Among 11 films with (010) faces that contain selenium, the target is an ionisation energy of 5.37 eV to within 0.04 eV. Calculations use PBE in VASP and treat one candidate at a time. Before the property calculations, each structure was relaxed with PBEsol. Earlier calculations already provide the band gap for each candidate. These values are:

```
candidate           crystal structure                    film  band gap (eV)
SnPb4Se5(010)                    R-3m                   4.3 Å            1.3
Ga2Se3(010)                        Cc                  11.7 Å            1.3
Ge3Sn3Te3SeS2(010)                 Cm                  12.4 Å            0.7
Ge3Sn2Te3Se2(010)                  Cm                   8.3 Å            0.5
Pb6Te3Se2S(010)                  C2/m                  19.9 Å            0.4
CuAgSnSe3(010)                     Cm                   4.1 Å            0.6
ZrHfSe2O2(010)                      –  7 Å, Se at the surface            0.2
ZnCdSe2(010)                       Cm                   4.1 Å            2.4
GaCuSeS(010)                       Cc                  15.4 Å            1.0
SnPb2TeSe2(010)                  Imm2                  12.4 Å            0.7
PdSeS(010)                     P2_1/c                   5.8 Å            0.5
```

Earlier results for films with (010) faces that contain selenium show that those with a larger band gap mostly have a higher ionisation energy. This guides the choice of candidates. The search begins with Ge3Sn3Te3SeS2(010), which gives 4.65 eV. Below target, so the search moves to Ga2Se3(010), with a larger band gap (1.3 eV), and obtains 5.36 eV. With this result the crystal in question is found, after two runs.